The pressure is varied for FeS2 (Pnnm). The aim is a density of 6.00 g/cm³, with a tolerance of 0.09 g/cm³. The unnamed code computes each run with PBE. The available settings are 0, 3, 7, 15, 30, 50, 75 and 100 GPa. No others can be used.

First run: at 0 GPa, the value is 4.90 g/cm³. The value so far is too low. We know that pressure raises the density. The next setting is therefore 7 GPa. It gives 5.11 g/cm³. From the last two runs, a straight line gives about 36.7 GPa. We take 30 GPa, the nearest setting. It returns 5.65 g/cm³. Draw a straight line through the last two points. It meets the target near 44.9 GPa. At 50 GPa, the closest setting, we get 6.01 g/cm³. The result is close enough to 6.00 g/cm³. No further run is needed.